## A search for a wanted longitudinal speed of sound among crystals that contain tin

There are 12 crystals that contain tin to choose from. The aim is a longitudinal speed of sound of 7.6 km/s, within 0.1 km/s. Candidates are calculated one after the other with PET-MAD-S 1.6 in UPET 0.3.1. For each candidate, earlier calculations provide the mean nearest-neighbour distance. The table collects these values.

| candidate | structure | mean nearest-neighbour distance (Å) |
|---|---|---|
| Ag3Pd3Sn2 | Pmm2 | 2.8229 |
| SnPbSe2 | P4/mmm | 3.0559 |
| Ag3Au3Sn2 | Pmm2 | 2.9032 |
| Ba2SnAs2 | Cmc2_1 | 2.9451 |
| ZnSnTeSe | P4/mmm | 2.8895 |
| Cu4GeSnTe6 | Cm | 2.5873 |
| Sc3SnC | Pm-3m | 2.4478 |
| Cd2SnF6 | Cmcm | 2.3669 |
| Ge2SnTe2Se | P3m1 | 2.8291 |
| Si2SnN4 | Pm | 1.7915 |
| LiAlPtSn | F-43m | 2.7539 |
| KSn3P3 | Pnma | 2.6591 |

Among crystals that contain tin, a larger mean nearest-neighbour distance mostly goes with a lower longitudinal speed of sound. Earlier results show this. We use it to choose the next candidate.

The search begins with LiAlPtSn, which gives 3.6 km/s. The value is too low. We therefore choose a crystal with a smaller mean nearest-neighbour distance. That crystal is Cd2SnF6, with 2.3669 Å. It gives 4.7 km/s. The result is too low. The search moves to a smaller mean nearest-neighbour distance. The next candidate is Si2SnN4, at 1.7915 Å. It yields 7.6 km/s. This is within the tolerance of the target. This crystal is the one we were looking for.